# Screening of crystals of space group P6_3mc that contain carbon for a specified volume per atom

To determine which of 8 crystals of space group P6_3mc that contain carbon has a volume per atom of 20.8 Å³ (tolerance 0.2 Å³), successive LDA calculations were performed in CP2K, one candidate at a time. Below, the candidates are listed together with their previously known mean atomic mass.

```
candidate	mean atomic mass (u)
YAlCO	36
GeSn2C	81
TiSiC2	25
SnC	65
Si4GeC3	28
SiC	20
GeC	42
VBiC2	71
```

Earlier data for crystals of space group P6_3mc that contain carbon suggest that the mean atomic mass and the volume per atom vary together: where the mean atomic mass is higher, the volume per atom is mostly larger as well. The choice of candidates followed this pattern.

YAlCO was calculated first, with a volume per atom of 12.8 Å³.

Since the value was too low, GeSn2C was calculated next, its mean atomic mass of 81 u being higher. The result was 20.8 Å³.

As the value lies within the tolerance, this is the crystal sought, found after two runs.